Which of 11 crystals of space group Pmmm has a Debye temperature of 292.2 K, within 4.0 K, was determined by calculating the Debye temperature of the candidates one by one with EAM in LAMMPS 22 Jul 2025.

For each candidate, the volume per atom obtained in earlier calculations is summarized in the table below.

| candidate | volume per atom (Å³) |
|---|---|
| NiAg2Pd | 15.1 |
| Fe3CoNi5Pt3 | 11.8 |
| Ni2PdPt | 12.8 |
| TiTaW2 | 16.7 |
| Co2Ni4PdPt | 11.8 |
| TaCuAgPt | 15.7 |
| Co2NiPt | 11.8 |
| Fe5Ni4Pt | 11.5 |
| Fe3Co3Ni2 | 11.3 |
| Co3Ni7PdPt | 11.6 |
| Fe2CoNi4Pt | 11.3 |

The choice of the next candidate was based on earlier results for crystals of space group Pmmm, according to which a larger volume per atom is mostly accompanied by a lower Debye temperature.

The search was started with NiAg2Pd, giving 270.0 K. The result lay below the target. Accordingly, a candidate with a smaller volume per atom was selected, namely Ni2PdPt (12.8 Å³), which gave 291.3 K. This crystal is therefore the one that was sought, and the search was ended.